Which biaxial strain in the (0001) plane gives AlCuO2 (P6_3/mmc) a minimum direct gap of 3.92 eV, within 0.01 eV? Runs with HSE06+D3(BJ) in the unnamed plane-wave code are used to find it. The structures used here come from an earlier relaxation with PBE. Runs are available only at -3.6, -2.4, -1.2 and 0 %.

The first setting is 0 %. It gives 4.04 eV. The starting setting was the most extreme one available. Its value exceeded the target. Settings on the far side do not exist, so the search moved the other way. With -1.2 %, the value is 3.91 eV.

This value lies close enough to the target of 3.92 eV. The search is complete. Between the runs, interpolation gives about -1.11 % for exactly 3.92 eV.